This search uses PBEsol in VASP 6.6.1 to find out at which pressure the maximum zone-centre phonon frequency without LO shift of LaYO3 (P3m1) comes to 514 cm⁻¹, within 1 cm⁻¹. For this, the options are 0, 2.5, 5, 7.5 and 10 GPa, with nothing outside that list.

The search opens with a run at 0 GPa. The result is 492 cm⁻¹. Run one used an extreme setting, and its value was too low. That leaves settings on one side only, and 2.5 GPa comes next, giving 500 cm⁻¹. Using a straight line through the two latest runs, the estimate is about 6.9 GPa. The nearest setting available is 7.5 GPa. Result: 514 cm⁻¹. That is within tolerance of the target, so the search stops here after three runs.